## The strain along [010] under uniaxial stress at which BaSnP2O8 (C2/m) reaches a chosen band gap

The aim of this search is to find the strain along [010] under uniaxial stress at which the band gap of BaSnP2O8 (C2/m) reaches 3.806 eV, within 0.001 eV. The question is answered with PBE calculations in the unnamed plane-wave code. Only the settings -4.5, -3, -1.5 and 0 % are available for the runs.

The search begins at -1.5 %, where the result is 3.770 eV. With the value below the target and only one run available, it is not clear in which direction to proceed, so the setting is tried at 0 % as well. This gives 3.690 eV.

The last step went in the wrong direction, so the next run is made on the other side, at -4.5 %. It gives 3.809 eV. Since the results at -4.5 % and -1.5 % bracket the target, a setting between them, -3 %, is tried next and gives 3.806 eV. This is close enough to the target to end the search, which took four runs in total.